Screening of crystals of space group P2/m for a target value of density of states near the Fermi level

Among 12 crystals of space group P2/m, a crystal with a density of states near the Fermi level of 1.327 states/eV per atom ± 0.060 states/eV per atom is sought. Candidates are calculated one after another using Quantum ESPRESSO at the LDA level. The geometries were taken from an earlier relaxation with PBE.

The candidates and their previously known mean atomic masses are as follows.

```
candidate,mean atomic mass (u)
PtIr3,193
MnWB8,33
Ni2PdPt,105
Ni3Pt,93
Hf2TiCrN4,64
CoNi2Pt,93
MnCrB8,19
Ni5Pt,81
AgW3,165
Cu2AgIr,107
NiCu2Ag,73
Cu5Pt,85
```

Earlier results for crystals of space group P2/m show that those with a higher mean atomic mass mostly have a higher density of states near the Fermi level. This is used to guide the choice of candidates.

1. Cu2AgIr was calculated first and yielded 0.751 states/eV per atom.
2. Being below the target, the result points to a higher mean atomic mass. For AgW3 (mean atomic mass 165 u), the calculation gave 0.659 states/eV per atom.
3. Contrary to expectation, AgW3 gave a result further from the target, so the mean atomic mass cannot serve as the sole guide. Further candidates are considered. To bring the value up, the next pick had a higher mean atomic mass. It was PtIr3, whose mean atomic mass was 193 u, and the result was 1.306 states/eV per atom.

With this result inside the tolerance, the search among the crystals was concluded after three runs.